**Screening of films with (010) faces for a target electron affinity**

Among 9 films with (010) faces, a crystal with an electron affinity of 5.412 eV within 0.070 eV is sought. The electron affinity is calculated for one candidate at a time, with optB88-vdW in CP2K 2026.2. Earlier calculations give the band gap of every candidate, as listed in the following table.

| candidate | crystal structure | film | band gap (eV) |
|---|---|---|---|
| Al4SbAs2P(010) | Cm | 8.1 Å | 1.292 |
| CsI3(010) | Pnma | 10.2 Å | 1.510 |
| Sc2GeTe2Se2(010) | Imm2 | 8.7 Å | 0.713 |
| ZrTiO4(010) | P2_12_12 | 12.8 Å | 2.686 |
| Si3Sn(010) | Fmm2 | 9.6 Å, H-capped | 0.920 |
| Hf3Sn3Se4O8(010) | – | 7 Å, Se at the surface | 0.392 |
| Li2O(010) | Pnma | 9.3 Å | 2.359 |
| Hf3Sn3S4O8(010) | – | 7 Å, S at the surface | 1.215 |
| RbAuI3(010) | C2/m | 11.8 Å | 0.635 |

The choice is guided by earlier results for films with (010) faces, in which a larger band gap mostly came with a smaller electron affinity. The electron affinity of Si3Sn(010), taken first, comes out as 3.789 eV. With the result too low, Hf3Sn3Se4O8(010) is calculated next, as its band gap of 0.392 eV is smaller. The value obtained is 5.505 eV. By linear estimate, the target corresponds to a band gap of about 0.421 eV. The next candidate is therefore RbAuI3(010), whose band gap is 0.635 eV. It gives 5.406 eV. The crystal sought is thereby found, and no further candidates are examined.